Which of the crystals that contain sodium has the formation energy we want

Calculations with PBE in the unnamed plane-wave code, made one candidate at a time, are used to find which of 11 crystals that contain sodium reaches a formation energy of −2.268 eV/atom, within 0.070 eV/atom.

Here are the candidates alongside their mean nearest-neighbour distance, as found in earlier calculations.

```
candidate	structure	mean nearest-neighbour distance (Å)
Na3TaSe4	I-43m	2.6719
NaHF2	R-3m	1.4475
NaLi2TlTe3	P4/mmm	2.9894
Na7InO4	C2/m	2.2002
NaLaSO	P4/nmm	2.5684
Na2CaIN	P4/mmm	2.6260
Na2LiRh3O6	C2/m	2.1383
Na3PO4	I-42m	1.8502
Na8Al3InPb4	P-6m2	3.1804
Na4SiGeS4O2	Cm	2.1682
NaAl2CuO4	P-6m2	1.9367
```

Looking at earlier results for crystals that contain sodium, a larger mean nearest-neighbour distance generally comes with a higher formation energy. This trend, limited to crystals that contain sodium, shapes the search.

1. First up is NaLi2TlTe3: its formation energy comes out at −0.498 eV/atom.
2. That is too high, so the next candidate should have a smaller mean nearest-neighbour distance: Na3PO4, with 1.8502 Å. It gives −2.146 eV/atom.
3. Since the value is above the target, a crystal with a smaller mean nearest-neighbour distance comes next. NaHF2, whose mean nearest-neighbour distance is 1.4475 Å, yields −2.249 eV/atom.

This crystal is the one the search set out to find.